## Tuning the lattice parameter a of PtSe2 (single layer) by share of Se replaced by S

Calculations with PBE in VASP are used to find a suitable share of Se replaced by S for PtSe2 (single layer). The target is a lattice parameter a of 3.5720 Å. The tolerance is 0.0090 Å. Runs are possible only at the following settings: 0, 33.3, 66.7, 83.3 and 100 %.

At 33.3 %, the first run gives 3.6849 Å. The value is too high. One run is not enough to know which way to go. A second run at 0 % provides this. It gives 3.7475 Å. A straight line through the last two runs reaches the target at about 93 %. The nearest available setting is 100 %. The run at 100 % gives 3.5707 Å. This meets the tolerance. The workflow ends the search.

Each run of the workflow has one row in the table below. The rows keep the order of the runs.

```
share replaced (%)   a (Å)
33.3                3.6849
0                   3.7475
100                 3.5707
```